The task is to find, among 13 crystals that contain aluminium, a crystal with a formation energy of -1.2539 eV/atom, within 0.0500 eV/atom. We calculate the formation energy for one candidate after another, with PBE in CP2K. The table below summarizes the volume per atom of each candidate, taken from earlier calculations.

| candidate | structure | volume per atom (Å³) |
|---|---|---|
| Al2InSbP2 | P3m1 | 25.693 |
| AlIn2N3 | P-3m1 | 11.611 |
| Al2CS | R3m | 15.612 |
| Al3Ga2Sb3As2 | Cm | 27.629 |
| ScAlGa2O6 | P4/mmm | 11.851 |
| Al4GaIn2N7 | Imm2 | 12.256 |
| AlGaTl4Sb6 | Pm | 36.267 |
| Al3Ag | I4/mmm | 16.963 |
| AlGaIn2P4 | P3m1 | 23.771 |
| YAlInN3 | P2_1 | 14.641 |
| AlN | rock salt | 8.390 |
| Al5GaN6 | Cm | 10.834 |
| ZrAlC2 | P4/mmm | 11.694 |

In earlier results for crystals that contain aluminium, crystals whose volume per atom is larger mostly have a formation energy that is higher. This gives us a reasonable order in which to try the candidates.

The calculation for ZrAlC2 comes first and gives 0.0010 eV/atom. Since the value is too high, the next candidate should have a smaller volume per atom. We take AlN, with 8.390 Å³, which gives -1.2884 eV/atom. This is close enough to the target, so we have found the crystal in question.